Which of 9 crystals that contain antimony has a band gap of 3.2 eV, within 0.1 eV? Candidates are calculated one by one, using GLLB-SC in GPAW. Relaxed structures from PBEsol served as the starting point for these calculations. Known values of mean atomic mass for the candidates are as follows.

| candidate | mean atomic mass (u) |
|---|---|
| Al3InSb4 (P-43m) | 85.35 |
| Rb2TlSbCl6 (Fm-3m) | 70.98 |
| Ga4SbAs2P3 (Cm) | 64.34 |
| K3Sb (P6_3/mmc) | 59.76 |
| In2BSbAs2 (Imm2) | 85.34 |
| NaSbO3 (R-3) | 38.55 |
| GaAlSb2 (R3m) | 85.06 |
| Cs2AgSbCl6 (Fm-3m) | 70.81 |
| NaTlSb2Se4 (C2/m) | 98.35 |

The selection draws on earlier results for crystals that contain antimony, in which a higher mean atomic mass has mostly been accompanied by a smaller band gap.

1. First candidate: Cs2AgSbCl6, giving a band gap of 2.3 eV.
2. Next comes K3Sb, chosen for its lower mean atomic mass of 59.76 u because the last result was too low, and it yields 2.4 eV.
3. The value falls short of the target. We therefore moved to NaSbO3 (R-3), whose mean atomic mass is lower at 38.55 u, and obtained 5.7 eV.

Search closed after three runs. On the results to date and the rule used to guide the search, the required crystal should have a mean atomic mass between 38.55 u and 59.76 u. None of the candidates not yet tried falls within that range. The nearest result was that of K3Sb, at 2.4 eV.